Calculations with r2SCAN in VASP are used to find the biaxial strain in the (10-10) plane at which the in-plane stress of BaZrN2 (R-3m) is -6.1 GPa, within 0.6 GPa. Calculations can be carried out only at -1.6, -0.8, +0.8 and +1.6 %.

Starting at +0.8 %, the calculation returns 2.7 GPa. The current value is too high. It is known that more stretching needs more tensile stress. The search therefore moves to -0.8 %, which yields -2.8 GPa. A linear estimate from the last two runs gives about -1.76 %. Since -1.6 % is the nearest available setting, it is used next, yielding -5.8 GPa. This value meets the target of -6.1 GPa within the tolerance, and no further run is needed.